The aim of this search is a formation energy of −0.997 eV/atom within 0.030 eV/atom among 11 crystals that contain indium. The formation energy of each candidate was calculated individually with PET-OMat-S in UPET 0.3.1. I used the already known mean atomic masses of the candidates, collected in the following table.

| candidate | structure | mean atomic mass (u) |
|---|---|---|
| Al2In3P5 | I-4m2 | 55 |
| AlGa2In5Te8 | C2 | 110 |
| Al4InAs2P3 | Cm | 47 |
| V2Zn5In | C222 | 68 |
| Al3InSb4 | Pm-3m | 85 |
| Na5InSe2S2 | P2_1 | 45 |
| MgIn2Sn | Cmmm | 93 |
| AlGaInAs3 | Cc | 73 |
| In3Cu | Cu3Au type | 102 |
| Al2GaIn2P5 | Imm2 | 51 |
| MnInCu4 | P6_3mc | 71 |

For crystals that contain indium, earlier calculations show that the formation energy mostly rises with the mean atomic mass: a higher mean atomic mass usually comes with a higher formation energy. This guided my choice.

1. The first candidate is In3Cu, whose formation energy comes out as 0.165 eV/atom.
2. The value is above the target. Moving to a lower mean atomic mass, I calculated Na5InSe2S2, whose mean atomic mass is 45 u, and found −1.016 eV/atom.

With this result, the crystal meets the target value −0.997 eV/atom, and no further candidates were needed.